The task is to find the shear strain between [100] and [001] that gives Ta2NbRu3 (P4/mmm) a mean nearest-neighbour distance of 2.6984 Å within 0.0006 Å. Each run is a PET-MAD-S 1.6 calculation in UPET 0.3.1. Runs are restricted to the following settings: 0, +0.75, +1.5 and +2.25 %.

The first run, at 0 %, gives 2.7020 Å. The first result, taken at the outermost setting, exceeded the target. The search can only move one way from there, so +1.5 % followed, giving 2.6940 Å.

From the last two runs, a linear estimate lands at about +0.68 %. At +0.75 %, the closest setting available, the result is 2.6982 Å. With this result inside the tolerance, the search is complete after three runs.